## Finding the strain along [010] under uniaxial stress that gives ScTaO4 (Cmc2_1) a prescribed band gap

The band gap of ScTaO4 (Cmc2_1) is to be brought to 3.75 eV, with a tolerance of 0.02 eV, by varying the strain along [010] under uniaxial stress. All values are obtained from PBE calculations in SIESTA. Before the values were computed, the structures were relaxed with r2SCAN. Only a limited set of settings is available for the calculations, namely -1.5, 0, +1.5 and +3 %.

The search is begun at 0 %, where 3.60 eV is found. As the result lies too low and one run gives no direction, a second calculation is carried out at +3 %. It yields 3.30 eV. If the last two points are joined by a straight line, the target is met at roughly −1.5 %. At −1.5 %, the nearest setting that can be used, the result is 3.74 eV. The result agrees with the target within the tolerance, so the search is stopped after three runs.

For reference, every run is summarized below in the order of execution.

<table>
<tr><th>strain (%)</th><th>band gap (eV)</th></tr>
<tr><td>0</td><td>3.60</td></tr>
<tr><td>3</td><td>3.30</td></tr>
<tr><td>−1.5</td><td>3.74</td></tr>
</table>